There are 11 crystals that contain selenium to choose from, and the goal is a minimum direct gap of 1.03 eV within 0.08 eV. Candidates are calculated in turn with LDA in CP2K.

Earlier calculations already provide the formation energy of all candidates:

| candidate | formation energy (eV/atom) |
|---|---|
| Mg3Pb5Te6Se2 (Cm) | -0.4968 |
| InBi3Se3S3 (R3m) | -0.4014 |
| Sc2Se3 (R-3m) | -1.7348 |
| MgCd2Se2S (Imm2) | -0.8054 |
| Mg3Se2S (P-3m1) | -1.3109 |
| InSe (P-6m2) | -0.4954 |
| Mg3ZnSe4 (R-3m) | -0.9996 |
| Ga5CuSe8 (P-42m) | -0.5406 |
| Mg5Se4S (R3m) | -1.2195 |
| ZnSe2 (Pa-3) | -0.3433 |
| Zn3Cd3SeS5 (Cm) | -0.7416 |

Earlier results for crystals that contain selenium show that those with a higher formation energy mostly have a smaller minimum direct gap. That guides the choice of the next candidate. First up is Sc2Se3. Its minimum direct gap comes out at 1.66 eV. Too high. The next candidate is Mg3Se2S, whose formation energy is higher at -1.3109 eV/atom, and it gives 2.44 eV. The result for Mg3Se2S moved away from the target, against the rule of thumb, so the formation energy is not all that matters here. The search goes on. To bring the value down, the next candidate has a higher formation energy: InSe (-0.4954 eV/atom). The result is 0.19 eV. From the last two results, the linear estimate is a formation energy of about -0.7999 eV/atom. Among those left, MgCd2Se2S is nearest with -0.8054 eV/atom. It gives 1.06 eV. That matches the target within the tolerance, so the search stops with this crystal.